This section identifies which of 10 crystals of three elements has a band gap of 0.69 eV, within 0.10 eV. We calculated candidates one by one with PBE+D3(BJ) in GPAW. Structural relaxation had been done with PBE before these calculations. The mean atomic mass of each candidate is known and given in the table.

\begin{tabular}{lr}
\hline
candidate & mean atomic mass (u) \\
\hline
In3As2P (P3m1) & 88 \\
In4Bi3Sb (Pmma) & 151 \\
CaCd2As2 (P-3m1) & 83 \\
MgGa2O4 (Imma) & 33 \\
Ge2SiN4 (Imma) & 33 \\
CsHg4As3 (P4/mmm) & 145 \\
AlGaO3 (R-3) & 29 \\
Na5In3O4 (I4/mmm) & 44 \\
Cd3Se2S (Cc) & 88 \\
CuSbS2 (Pnma) & 62 \\
\hline
\end{tabular}

We guided the choice by a trend seen in earlier results for crystals of three elements. Those with a higher mean atomic mass mostly show a smaller band gap. We began with CsHg4As3, which gives 0.00 eV. The value is too low. The next candidate, In3As2P, has a lower mean atomic mass of 88 u and gives 0.00 eV. The result falls short of the target. CuSbS2, with its lower mean atomic mass of 62 u, gives 0.71 eV. Its value matches 0.69 eV within the tolerance, so this crystal is the one we looked for.